## Solving for the biaxial strain in the (100) plane at which CoNiSi4 (Pmmn) reaches a target density

The biaxial strain in the (100) plane is varied for CoNiSi4 (Pmmn). The aim is a density of 5.12 g/cm³, with a tolerance of 0.02 g/cm³. VASP 6.6.1 computes each run with PBEsol. The search is limited to the settings -3, -1.5, 0, +1.5 and +3 %.

First run: at -3 %, the value is 5.23 g/cm³. The value so far is too high. We know that stretching a crystal usually lowers its density. The next setting is therefore -1.5 %. It gives 5.12 g/cm³. The target of 5.12 g/cm³ is met within the tolerance. The search stops here.